# Finding the biaxial strain in the (001) plane that gives HfO2 (P4_2/nmc) the wanted minimum direct gap

We look for the biaxial strain in the (001) plane that brings the minimum direct gap of HfO2 (P4_2/nmc) to 4.09 eV, to within 0.03 eV, calculating with LDA in Quantum ESPRESSO. Before these calculations, the structures were relaxed with a different method, PBEsol. The settings available for the runs were 0, +1, +2 and +3 %, and no others.

At 0 %, the first calculation gives 4.70 eV. Because the starting setting was already at the edge of the range, a result that is too high leaves the search with only one direction to move in. Trying +1 % next gives 4.53 eV. The straight line through the last two points meets the target at roughly +3.6 %. At +3 %, the closest available setting, the result is 4.09 eV. With this result inside the tolerance, we can stop the search.